The task is to find, among 11 crystals that contain hafnium, a crystal with a formation energy of −2.92 eV/atom, give or take 0.10 eV/atom. We compute the candidates one by one with PBE in VASP. We already have the mean atomic mass for each crystal, listed below.

| candidate | mean atomic mass (u) |
|---|---|
| CaZrHfPbO6 (R3m) | 61.30 |
| SrLiLaHf3O9 (P3m1) | 60.86 |
| Er2HfMn20C6 (Fm-3m) | 58.06 |
| HfTiC (Cmmm) | 79.46 |
| HfVO4 (Pc) | 48.90 |
| ZrHfO4 (R-3m) | 55.62 |
| Sr3Hf2NbO9 (P4/mmm) | 57.12 |
| HfAl (P4/mmm) | 102.74 |
| HfW2MoN4 (P-3m1) | 87.27 |
| HfTi (C2/m) | 113.18 |
| Hf3Cr3B (Fd-3m) | 100.32 |

Among crystals that contain hafnium, mean atomic mass and formation energy mostly rise together: a higher mean atomic mass tends to mean a higher formation energy. This guides our choice. We start with HfW2MoN4, which gives −0.53 eV/atom. Since the result is too high, the next candidate has a lower mean atomic mass: HfVO4, at 48.90 u, giving −2.91 eV/atom. This is the crystal we wanted. We stop here.